Finding the biaxial strain in the (0001) plane that gives V3Sb2 (R-3m) the wanted strain normal to the plane

Goal: find the biaxial strain in the (0001) plane at which the strain normal to the plane of V3Sb2 (R-3m) is −1.05 %, give or take 0.10 %. The calculations are done with r2SCAN in VASP. Only a fixed set of settings is available for runs, namely -2, -1, +1 and +2 %.

We start at −2 % and get 1.05 %. Running −1 % next gives 0.52 %. The choice of side comes from the fact that a crystal that is stretched in a plane usually gets thinner across it, and the value before it was too high. Drawing a straight line through the last two results puts the target near +2.0 %. We run the closest setting, +2 %, and get −1.03 %. This is close enough to −1.05 %: +2 % gives −1.03 %. That makes three runs altogether.